### The basal-plane Drude plasma energy of Sn (I4_1/amd) as a function of pressure

This section locates, by r2SCAN calculations in the unnamed plane-wave code, the pressure for which the basal-plane Drude plasma energy of Sn (I4_1/amd) equals 9.67 eV within 0.02 eV. Calculations are available only at 0, 2, 4, 6 and 8 GPa.

The calculation at 2 GPa, the starting point, gives 9.48 eV. The result lies below the target. To establish the direction, a second run at 6 GPa is needed, and it gives 9.68 eV. This value falls within the tolerance, and no further runs are needed. Between the runs, interpolation gives about 5.80 GPa for a value of exactly 9.67 eV.